The aim of this part is to find the biaxial strain in the (0001) plane at which the maximum zone-centre phonon frequency without LO shift of LuYO3 (P3m1) reaches 482.4 cm⁻¹, to within 1.0 cm⁻¹, using PBE calculations in VASP. Only the settings -3, -1.5, 0, +1.5 and +3 % were available for the runs.

The first run, at 0 %, gives 500.3 cm⁻¹.
As the value so far is too high and one run gives no direction, a second calculation at −1.5 % was carried out, with the result 520.3 cm⁻¹.
From a linear estimate based on the last two runs, the target should be reached at about +1.3 %. Running at the nearest available setting, +1.5 %, gives 482.8 cm⁻¹.
That is within the tolerance, so this run concluded the search.